## Finding the biaxial strain in the (010) plane at which Mg2SiGeN4 (Pc) has a desired band gap

This study addressed the biaxial strain in the (010) plane required for a band gap of 3.48 eV in Mg2SiGeN4 (Pc), within 0.01 eV. The band gap was calculated with PBEsol using GPAW. Only the settings -0.75, 0, +0.75 and +1.5 % were available for the calculations.

The first run, at 0 %, gave 3.42 eV. The result fell short of the target. Since one run could not indicate the direction, a further run followed at +1.5 %, which gave 3.29 eV.

A straight line through the last two runs reached the target at about −0.69 %. The nearest available setting, −0.75 %, gave 3.48 eV. This value fell within the tolerance, so the search was concluded after three runs.